## Among films with (010) faces, one crystal with the wanted ionisation energy

Among 14 films with (010) faces, a crystal is sought whose ionisation energy is 4.739 eV, within 0.100 eV. Each candidate is calculated in turn with r2SCAN, using VASP 6.6.1. The table below lists the band gap for each candidate, taken from earlier calculations.

```
candidate         crystal structure    film  band gap (eV)
TaTlS3(010)                    Pnma   6.9 Å           2.30
GaIn3Sb2As2(010)                 Cm   6.6 Å           0.54
Sc4InN5(010)                   Immm   9.0 Å           1.13
AlGaInP3(010)                    Cm   7.9 Å           1.70
Sn2Pb3S5(010)                  C2/m   8.8 Å           0.85
PbSnS2(010)                    Amm2   6.2 Å           0.98
ZnCdHgTe3(010)                 Imm2   9.0 Å           1.46
NbAlO4(010)                    Pbcn   5.6 Å           4.33
AlGa3As2P2(010)                  Cm   3.9 Å           2.12
ThTi2O6(010)                   C2/m   5.7 Å           3.36
Mg3SnPb2Se6(010)               C2/m  18.5 Å           0.69
Ag2SO4(010)                    Fddd  14.2 Å           1.68
ScOF(010)                    P2_1/c   5.1 Å           3.09
TiSiO4(010)                  Pmc2_1  15.3 Å           3.54
```

For films with (010) faces, previous results indicate that the ionisation energy is mostly higher where the band gap is larger. Candidates are chosen accordingly.

1. For the first candidate, ScOF(010), the ionisation energy is found to be 3.971 eV.
2. As the value is below the target, NbAlO4(010) is tried next, having a larger band gap (4.33 eV). It yields 7.761 eV.
3. The last two results, joined by a straight line, point to a band gap near 3.34 eV. The closest remaining candidate, ThTi2O6(010) (3.36 eV), gives 6.269 eV.

The search ends here without a match. On the results so far and the rule guiding the search, the sought crystal should have a band gap between 3.09 eV and 3.36 eV, but none of the untried candidates falls in that range. The nearest result was that of ScOF(010), at 3.971 eV.